Search among crystals with the zinc-blende structure for a target density

From 15 crystals with the zinc-blende structure, a crystal with a density of 4.32 g/cm³, within 0.20 g/cm³, is to be found. Candidates are calculated singly with AM05 in SIESTA. The following table gives the mean atomic mass of each candidate, known in advance.

```
candidate  mean atomic mass (u)
BP                           21
AlN                          20
GaAs                         72
CuBr                         72
MnSe                         67
TiGe                         60
AlAs                         51
InSb                        118
TaGe                        127
MgSe                         52
GaSb                         96
GePb                        140
SiC                          20
BiSb                        165
SiGe                         50
```

Earlier results for crystals with the zinc-blende structure show that those with a higher mean atomic mass mostly have a higher density. This is used to guide the choice of candidates. A density of 3.63 g/cm³ is obtained for AlAs, the first candidate. Since the value is too low, GaAs is calculated next for its higher mean atomic mass of 72 u. The result is 5.16 g/cm³. A linear estimate from the last two results places the target near a mean atomic mass of 60 u. The closest remaining candidate, TiGe at 60 u, yields 4.15 g/cm³. The crystal sought is thus identified after three runs.